### Screening crystals of space group P3m1 by effective hole mass

Which of 9 crystals of space group P3m1 has an effective hole mass of 0.238 mₑ, within 0.010 mₑ? We calculate the effective hole mass with PBE in GPAW 26.7.0, one candidate at a time. The band gap of each candidate is known from earlier calculations and is listed below.

| candidate | band gap (eV) |
|---|---|
| AlGa5As6 | 0.32 |
| AlGa5N6 | 1.86 |
| Zn3Pb5SeS7 | 0.73 |
| Zn3HgSe2S2 | 0.67 |
| Zn5CdSe3S3 | 1.13 |
| GeSnC2 | 1.32 |
| Zn5CdSeS5 | 1.21 |
| K2Pb2SbP | 0.31 |
| AlGa5P6 | 1.35 |

In earlier results for crystals of space group P3m1, the band gap and the effective hole mass mostly rise together, so a larger band gap points to a larger effective hole mass. This guides the choice.

The first candidate is Zn5CdSe3S3, with an effective hole mass of 0.322 mₑ.

Since the result is above the target, we look for a smaller band gap. Zn3HgSe2S2, at 0.67 eV, gives 0.237 mₑ.

This result meets the tolerance, so this crystal is the one we wanted.